Calculations with r2SCAN+D3(BJ)-ATM in the unnamed code were made for one candidate after another, to find among 12 crystals that contain titanium one with an electronic permittivity of 5.44 within 0.10.

Values of the band gap, taken from earlier calculations, were available for all candidates and are listed below.

| candidate | structure | band gap (eV) |
|---|---|---|
| TiSnO4 | I-4m2 | 2.78 |
| TiSnO4 | I4_1md | 2.21 |
| SrCaTi2O6 | R3 | 4.08 |
| Ti2N2O | I4/mmm | 0.99 |
| SrTiO3 | I4/mcm | 2.33 |
| TiGeO4 | I-4m2 | 2.83 |
| ZrTi3N4O2 | Amm2 | 1.06 |
| Ti2SiGeO8 | I-4m2 | 3.12 |
| CaTiO3 | R-3 | 4.16 |
| BaTiO3 | R3m | 2.80 |
| ZrTiN2O | I4mm | 1.37 |
| TiSiO4 | I-4m2 | 2.45 |

Since earlier results for crystals that contain titanium had mostly paired a larger band gap with a lower electronic permittivity, this relation was used to pick the next candidate.

The first candidate was ZrTi3N4O2, with an electronic permittivity of 7.13.

The value lay above the target. TiSiO4, with a larger band gap of 2.45 eV, was calculated next and gave 4.59.

From the last two results, a straight line gave a band gap of roughly 1.98 eV for the target. TiSnO4 (I4_1md), with 2.21 eV, was nearest among those left and gave 5.35.

This crystal met the tolerance, and the search stopped after three runs.